# Finding the biaxial strain in the (001) plane that gives Al3Ga2Sb5 (Cm) a wanted minimum direct gap

We want the minimum direct gap of Al3Ga2Sb5 (Cm) to come to 0.610 eV, within 0.020 eV, by changing the biaxial strain in the (001) plane. Calculations with PBE in Quantum ESPRESSO 7.5 show when it does. Only the settings -4.5, -3, -1.5 and 0 % are available for runs.

A first run at -1.5 % gives 0.648 eV. We are too high, and a single run says nothing about the direction. So we also run at 0 %, which gives 0.573 eV. The target 0.610 eV falls between the results of the neighbouring settings -1.5 % and 0 %. Both are outside the tolerance, so no setting succeeds. The nearest is 0 % with 0.573 eV, and a line through both results crosses the target at roughly -0.7 %.